The aim is to find, among 11 crystals with the rock-salt structure, one with a Debye temperature of 461 K, within 20 K. Candidates are calculated one after the other with SevenNet-l3i5 in SevenNet. The following table gives the mean atomic mass of each candidate, known before the search.

```
candidate  mean atomic mass (u)
NbC                          52
ZnO                          41
TiC                          30
ErS                         100
SrS                          60
InC                          63
PbTe                        167
MnS                          43
PbS                         120
InSe                         97
InN                          64
```

The search is guided by earlier results for crystals with the rock-salt structure, in which a higher mean atomic mass mostly came with a lower Debye temperature.

First, MnS is calculated. Result: 392 K.

Below target, so the next candidate is TiC, with a lower mean atomic mass of 30 u. It gives 888 K.

By a linear estimate, the target corresponds to a mean atomic mass of about 41 u. Among the remaining crystals, ZnO at 41 u is closest. It gives 464 K.

This crystal is the one sought, and the search stops after three runs.